### The mean nearest-neighbour distance of CsRbO (half-Heusler) and the biaxial strain in the (001) plane that delivers it

Calculations with PBEsol, run in VASP 6.6.1, are used to find the biaxial strain in the (001) plane that brings the mean nearest-neighbour distance of CsRbO (half-Heusler) to 2.959 Å, allowing 0.001 Å either way. Only certain settings are open to the calculations here, namely -1.5, -1, -0.5 and 0 %.

The opening run is made at 0 % and returns 2.985 Å. So far the value is too high. Since stretching a crystal usually moves its atoms apart, the next setting to try is -1 %, which gives 2.968 Å. If the last two results are joined by a straight line, the target lies at about -1.53 %. The nearest setting available, -1.5 %, gives 2.959 Å. The result is within the tolerance, so the search finishes after three runs.